There are 9 crystals that contain sulfur. We need one with a minimum direct gap of 1.385 eV within 0.030 eV. Each candidate is run separately with LAK in VASP. The input structures had already been relaxed using rVV10. Known mean atomic mass for all candidates:

```
candidate         mean atomic mass (u)
MoS2 (R3m)                          53
WS2 (R3m)                           83
Pb2SO (P-4m2)                      116
Ge4Sn4Te9S3 (P1)                   100
WMoTe2S2 (P3m1)                    100
Ge2SeS (P2_1/m)                     64
Ge2SeS (Pmc2_1)                     64
Si4Sn4Te9S3 (P1)                    92
SnS (Pnma)                          75
```

In earlier results for crystals that contain sulfur, mean atomic mass and minimum direct gap mostly move in opposite directions. A higher mean atomic mass points to a smaller minimum direct gap. The next candidate is picked on that basis. The first run is on WS2. It gives 1.934 eV. Too high. We choose Ge4Sn4Te9S3, with a higher mean atomic mass of 100 u. It gives 0.734 eV. A straight line through the last two results puts the target at a mean atomic mass of about 91 u. Of those left, Si4Sn4Te9S3 comes nearest (92 u). It gives 1.365 eV. The target was 1.385 eV. This crystal meets it, so the search stops.